### Determination of the strain along [1-100] under uniaxial stress yielding a specified band gap for Al2AsP (R3m)

Calculations with PBEsol in Quantum ESPRESSO were used to find the strain along [1-100] under uniaxial stress at which Al2AsP (R3m) attains a band gap of 1.11 eV, within 0.01 eV. No settings other than -1.5, -1, -0.5 and 0 % can be used in the calculations.

The search was begun at -1 %, where 1.13 eV was obtained. The result exceeds the target. Since one run cannot indicate the direction, a further run was made at 0 %, which yielded 1.25 eV. The last step went in the wrong direction, so the next run was made on the other side, at -1.5 %. It gave 1.08 eV. Between -1.5 % and -1 %, two neighbouring settings, the target of 1.11 eV is passed, but neither result lies within the tolerance. The nearer one belongs to -1 % and amounts to 1.13 eV. On a straight line between the two, the target would be reached at about -1.20 %.